For CuS2 (Pnnm), the thickness of a film with (100) faces that gives a density of states near the Fermi level of 0.46 states/eV per atom, within 0.01 states/eV per atom, is sought with PBE calculations in GPAW 26.7.0. Only the settings 4.7, 7.1, 9.4 and 11.8 Å are available for runs.

At 7.1 Å, the result is 0.63 states/eV per atom.

Too high so far. With a single run the direction is unknown, so 4.7 Å is tried next: 0.65 states/eV per atom.

That step went the wrong way. Crossing to the other side, at 9.4 Å, gives 0.55 states/eV per atom.

The step helped but fell short. A run further on, at 11.8 Å, yields 0.46 states/eV per atom.

The result lies within tolerance, and the search is complete after four runs.

Every run described, listed in order:

```
thickness (Å)	DOS within 0.2 eV of the Fermi level (states/eV per atom)
7.1	0.63
4.7	0.65
9.4	0.55
11.8	0.46
```